This problem asks for the strain along [111] under uniaxial stress that brings the volume per atom of Ge (diamond) to 24.558 Å³, within 0.010 Å³. Each run is a GFN1-xTB calculation in tblite 0.8.0. The settings for which runs can be made are limited to 0, +0.75, +1.5 and +2.25 %. Values between or beyond these cannot be calculated.

The first run, at 0 %, gives 24.382 Å³. It is known that stretching a crystal usually gives it more volume. As the value so far is too low, the next setting lies on the side this indicates, and the run at +0.75 % gives 24.466 Å³.

The straight line through the two most recent results meets the target at roughly +1.57 %. At +1.5 %, the nearest setting available, the result is 24.552 Å³. The target is thus met within the tolerance, and the search concludes after three runs.